Which of 12 crystals of space group Imm2 has a minimum direct gap of 1.32 eV, to within 0.10 eV? The minimum direct gap is calculated for one candidate after another with HSE06@PBE in GPAW. These results rest on structures relaxed earlier with PBEsol. The table gives the known mean atomic mass of every candidate.

```
candidate   mean atomic mass (u)
BaSrPdO3                    63.2
K3AuH4O4                    31.9
ZnHgPbTe3                  142.7
ZnCd2SeS2                   72.2
Al2BAs3                     48.3
SrSi6N8                     24.5
Na3LiZn2S4                  33.5
ZnCdHgTe3                  126.9
Na2LiN3O6                   15.9
Mg2Pb3SeS4                  87.7
Si9Ge                       32.5
Si2SnPbO8                   42.5
```

For crystals of space group Imm2, earlier results indicate that minimum direct gap mostly falls where mean atomic mass is higher. The search uses this to pick candidates.

The search begins with SrSi6N8, which gives 4.88 eV.

Too high. Next is ZnHgPbTe3, whose mean atomic mass of 142.7 u is higher, with a result of 1.35 eV.

This crystal is the one that was looked for, and the search ends here.